We're searching for the pressure that gives K2GaBO4 (F-43m) a lattice parameter a of 7.55 Å, plus or minus 0.01 Å, by running PBEsol in CP2K 2026.2 at several settings. Runs exist for 0, 2.5, 5 and 7.5 GPa. Those are the only settings we can pick from.

Starting at 0 GPa, the result is 7.60 Å. The current value is too high. It is known that pressure usually shortens the lattice parameters. Following that, the next setting is 2.5 GPa, with a result of 7.55 Å. This is close enough to the target of 7.55 Å, and we can stop.